The question addressed was at which pressure the lattice parameter c of SrCaZr2O6 (P4/mmm) attains 8.14 Å, within 0.01 Å. It was answered by PET-OMAD-S calculations performed with UPET. Runs are available at 0, 5, 10, 15 and 20 GPa only.

At 15 GPa, a value of 8.01 Å was obtained in the first run. A value that is too low has been obtained up to this point. Since pressure usually shortens the lattice parameters, the setting 5 GPa is selected next, and the result is 8.14 Å. The target of 8.14 Å is thus met within the tolerance, and the search is ended after two runs.